## Finding the biaxial strain in the plane normal to [111] that gives SrO (rock salt) the wanted shortest interatomic distance

Task: find the biaxial strain in the plane normal to [111] at which the shortest interatomic distance of SrO (rock salt) reaches 2.587 Å, within 0.002 Å. We answer this with PBE calculations in the unnamed plane-wave code. Only the settings -1.25, -0.83, -0.42, 0, +0.42 and +1.25 % can be used for the runs.

The first run is at 0 %. It gives 2.597 Å.
With -0.42 % we get 2.592 Å. We chose this setting because the last value was too high and stretching a crystal usually moves its atoms apart.
A linear estimate from the last two runs gives about -0.84 %. The nearest setting available is -0.83 %. There we get 2.588 Å.
This is within the tolerance, so the search ends.